For KZnF3 (cubic perovskite), the uniaxial strain along z is sought at which the band gap equals 3.63 eV to within 0.01 eV. The calculations use PBE in the unnamed code. Runs may be made at 0, +0.6, +1.2, +1.8, +2.4 and +3 %. No other settings are possible.

Starting at 0 %, the result is 3.71 eV. Since the first run was made at an extreme setting and returned a value that was too high, the search can continue in one direction only. The next run used +1.8 % and gave 3.63 eV. This is within the tolerance, and the search ends here.